The question is at which share of S replaced by Se the ionisation energy of ZrHf3S8 (single layer) reaches 6.1 eV, within 0.1 eV. Calculations with PBEsol in VASP answer it. Before these calculations, all structures were relaxed with r2SCAN. Each run must use one of the settings 0, 12.5, 62.5, 75 and 100 %.

Run one is at 0 %. It gives 6.4 eV. The opening run used the extreme setting at one end. Its value lay above the target. The remaining candidates all lie on one side of it. Of these, 12.5 % comes next. It yields 6.2 eV. This is close enough to the target. No further runs are needed.